## TaNb3C4 (Pmmm): the strain along [001] under uniaxial stress required for a given volume per atom

The strain along [001] under uniaxial stress at which the volume per atom of TaNb3C4 (Pmmm) reaches 10.899 Å³, within 0.010 Å³, was determined by calculations with PBEsol in Quantum ESPRESSO. Calculations are restricted to the settings -1.5, 0, +1.5 and +3 %, and no others can be run.

At 0 %, the first run gave 10.984 Å³.

So far the value is too high. The next setting, −1.5 %, was picked on the side indicated by the fact that stretching a crystal usually gives it more volume, and it gave 10.906 Å³.

With this result the target of 10.899 Å³ is reached within the tolerance, and the search was ended after two runs.